Searching crystals of four elements for a target bulk modulus

Which of 12 crystals of four elements has a bulk modulus of 167.98 GPa, within 6.00 GPa? The bulk modulus is calculated with PET-OMAD-S in UPET for one candidate at a time.

The volume per atom of every candidate is known from previous calculations and is collected in the following table.

| candidate | volume per atom (Å³) |
|---|---|
| Li2NbVO6 (R3) | 9.9 |
| Al2InSbP2 (Cm) | 24.5 |
| ScAlIn2N4 (Cmmm) | 11.2 |
| MgZn2CdS4 (R3m) | 21.4 |
| InAgPBr (P2/m) | 21.7 |
| Li3Cu3AsN (Pmmm) | 19.6 |
| Ga4InAs2N3 (R3m) | 16.3 |
| TaWMo2N4 (Pmm2) | 10.1 |
| AlGaInN3 (Cc) | 12.3 |
| AlTlHgTe4 (I-4) | 33.0 |
| AlAgSiSe4 (I-4) | 23.7 |
| Zn8TeSe3S4 (Pm) | 21.4 |

The choice of candidates rests on earlier results for crystals of four elements: in these, a larger volume per atom usually comes with a lower bulk modulus.

The first candidate is AlTlHgTe4, whose bulk modulus comes out as 27.00 GPa.

To raise the value, a crystal with a smaller volume per atom is needed. InAgPBr, with 21.7 Å³, gives 60.52 GPa.

The value falls short of the target, so the search moves to a smaller volume per atom, taking AlGaInN3 (12.3 Å³). Its result is 167.54 GPa.

With this result the search is complete after three runs, and this crystal is the one sought.